The biaxial strain in the (001) plane is varied until the calculated band gap of CdTe (zinc blende) comes within 0.01 eV of 0.80 eV. All runs use PBE+D3(BJ) in PySCF. Structural relaxation preceded these calculations and was performed with PBEsol. Runs are restricted to the settings 0, +0.5, +1 and +1.5 %.

The initial run is made at 0 % and gives 0.84 eV. At the limit of the range the value obtained was higher than required. The search therefore moves inward to +1 %, for which the calculation gives 0.76 eV.

A straight line through the last two runs reaches the target at about +0.50 %. The nearest available setting, +0.5 %, gives 0.80 eV. As this is within the tolerance of the target value, no further runs were made. The search required three runs.

In order of execution, the runs were as follows.

| strain (%) | band gap (eV) |
|---|---|
| 0 | 0.84 |
| 1 | 0.76 |
| 0.5 | 0.80 |